**SiO2 (C222_1): reaching a target density by varying the biaxial strain in the (100) plane**

The task is to find the biaxial strain in the (100) plane at which SiO2 (C222_1) has a density of 2.193 g/cm³. A deviation of 0.008 g/cm³ is allowed. Each run uses PET-OMat-S in UPET 0.3.1. The calculations can be done only at -2.4, -1.6, -0.8 and 0 %.

We begin with -2.4 %. This gives 2.251 g/cm³. Our value is too high. It is known that stretching a crystal usually lowers its density. This points to -0.8 % as the next setting. With -0.8 %, the value is 2.168 g/cm³. Draw a straight line through the last two results. It meets the target near -1.28 %. The closest setting we can use is -1.6 %, which gives 2.209 g/cm³. The search ends without a match. The results for -1.6 % and -0.8 % lie on either side of 2.193 g/cm³. Both miss the tolerance. We report -1.6 %, with 2.209 g/cm³, as the closest. Between the two results, a straight line reaches 2.193 g/cm³ at about -1.29 %.

The table below lists all runs described above, in the order in which they were made.

```
strain (%)  density (g/cm³)
-2.4                  2.251
-0.8                  2.168
-1.6                  2.209
```